Using Quantum ESPRESSO with PBEsol, we search for the strain along [001] under uniaxial stress at which the transverse strain of HfSi2GeSn2N8 (Cm) equals 0.33 % within 0.03 %. Calculations can only be run at the following settings: -1.6, -0.8, +0.8 and +1.6 %.

The first calculation is made at -0.8 % and gives 0.17 %.

The value so far is too low. Since a crystal that is stretched in one direction usually shrinks across it, the next setting should be -1.6 %, which gives 0.34 %.

As this falls within the tolerance, we stop the search, having made two runs in total.